# Tuning the density of YNb6Sn6 (P6/mmm) by share of Nb replaced by V

Using VASP with r2SCAN, we searched for the share of Nb replaced by V that brought the density of YNb6Sn6 (P6/mmm) to 7.811 g/cm³, within a tolerance of 0.020 g/cm³. Only the settings 0, 16.7, 66.7, 83.3 and 100 % were available for the calculations.

The starting point was 0 %, with a result of 8.132 g/cm³. With the first result too high at an end of the available range, all remaining candidates lay on a single side. 16.7 % was tried next and gave 8.049 g/cm³. A linear estimate from the last two runs placed the target near 65 %. The run at 66.7 %, the closest available setting, yielded 7.806 g/cm³. With this value within the tolerance, the search ended.